Calculations with PBE in VASP tell us at which biaxial strain in its plane the mean nearest-neighbour distance of PtSe2 (single layer) equals 2.539 Å within 0.002 Å. The available runs use 0, +1.2, +2.4 and +4.8 %, and nothing lies in between.

Starting at 0 %, we find 2.528 Å. The current result is too low. Since stretching a crystal usually moves its atoms apart, the next run moves to +2.4 %, which gives 2.548 Å. A straight line through the last two runs reaches the target at about +1.3 %. The nearest available setting is +1.2 %, and it gives 2.538 Å. That is close enough to the target of 2.539 Å, and the search ends here.